Finding the strain along [001] under uniaxial stress that gives TiSi (Cmmm) a chosen maximum zone-centre phonon frequency without LO shift

For TiSi (Cmmm), we look for the strain along [001] under uniaxial stress that gives a maximum zone-centre phonon frequency without LO shift of 346 cm⁻¹, to within 1 cm⁻¹. Each run is a PBE calculation in CP2K. Only the settings 0, +0.5, +1 and +1.5 % are open to calculation, and no values in between can be tried.

We begin at 0 % and obtain 353 cm⁻¹.

An extreme setting was used first, and it produced a value above what we want. The search can only go one way from there. The next run, with +1 %, gives 346 cm⁻¹.

This result lies within the tolerance, which completes the search.